### Selecting from crystals that contain niobium by density of states near the Fermi level

Which of 10 crystals that contain niobium has a density of states near the Fermi level of 0.46 states/eV per atom, within 0.04 states/eV per atom? The density of states near the Fermi level is calculated with PBE in SIESTA, one candidate at a time. Earlier calculations give the mean nearest-neighbour distance of each candidate, as listed below.

```
candidate    structure  mean nearest-neighbour distance (Å)
NbW3CN3           P3m1                                 2.20
NbCo2      cubic Laves                                 2.51
ZrNbMo2           P2/m                                 2.78
Nb2S5           I4/mmm                                 2.34
SrNb2PbO6       P4/mmm                                 2.20
TaNbCN             R3m                                 2.20
NbAlRu2        Heusler                                 2.68
NbRu            P4/mmm                                 2.76
NbOs2      cubic Laves                                 2.73
TaNb2WP4           R3m                                 2.48
```

Earlier results for crystals that contain niobium link mean nearest-neighbour distance and density of states near the Fermi level: where the mean nearest-neighbour distance is larger, the density of states near the Fermi level is mostly higher. This rule guides the search. First up is NbRu, with a result of 1.22 states/eV per atom. The result is too high. Next is Nb2S5, whose mean nearest-neighbour distance is smaller at 2.34 Å, and it gives 0.46 states/eV per atom. This crystal meets the target within the tolerance, which ends the search.